TiCd2SnO6 (R3): solving for the biaxial strain in the (0001) plane that yields a given volume per atom

The question here is at which biaxial strain in the (0001) plane the volume per atom of TiCd2SnO6 (R3) reaches 12.544 Å³, within 0.020 Å³. We answer it with PBEsol calculations in VASP. You can choose from -1, 0, +1 and +2 %. Other settings cannot be run.

We start at 0 % and get 12.437 Å³. So far the value is too low, and stretching a crystal usually gives it more volume. That points to +1 % as the next setting, and it gives 12.554 Å³. That is close enough to 12.544 Å³, and the search ends after two runs.